The aim is to find, among 12 crystals that contain tungsten, a crystal whose density is 4.78 g/cm³ within 0.30 g/cm³. Each candidate is calculated in turn with PBE in Quantum ESPRESSO. The candidates and their known mean atomic masses are listed below.

| candidate | structure | mean atomic mass (u) |
|---|---|---|
| WMoN2 | P-6m2 | 76.95 |
| NbVWSi6 | P2 | 55.13 |
| Al10WMo | P312 | 45.80 |
| W2TeO9 | Cmmm | 53.27 |
| Ta4WC5 | R-3m | 96.77 |
| CoW3 | Cu3Au type | 152.61 |
| Zr3Ru2WSi3 | Amm2 | 82.66 |
| RuW3N4 | P3m1 | 88.58 |
| SrWO4 | I4_1/a | 55.91 |
| GaW4S8 | F-43m | 81.66 |
| NbW2Mo | Imm2 | 139.13 |
| AlCoIrW | P4mm | 115.49 |

The choice of candidates is guided by earlier results for crystals that contain tungsten. In these, the density is mostly higher when the mean atomic mass is higher.

The first calculation, for Zr3Ru2WSi3, gives 8.43 g/cm³. This result is too high, so the next candidate should have a lower mean atomic mass. It is W2TeO9, with a mean atomic mass of 53.27 u, and gives 5.84 g/cm³. The result is above the target. A lower mean atomic mass is chosen next: Al10WMo, with 45.80 u, which gives 4.92 g/cm³. This crystal meets the target within the tolerance. The search is complete.